The biaxial strain in the (0001) plane at which the density of SiC (P6_3mc) comes to 3.09 g/cm³, within 0.01 g/cm³, is sought. Calculations were performed with PBE in VASP 6.6.1. No settings other than 0, +0.5, +1 and +1.5 % were considered in the calculations.

A first run is made at 0 %. It gives 3.17 g/cm³. The next run used +1 %, which gave 3.12 g/cm³. This setting was chosen on the side indicated by physics, since stretching a crystal usually lowers its density and the preceding value was too high. A straight line through the last two runs reaches the target at about +1.60 %. The nearest available setting is +1.5 %, which gives 3.09 g/cm³. This value lies within the tolerance, so the search was concluded after three runs.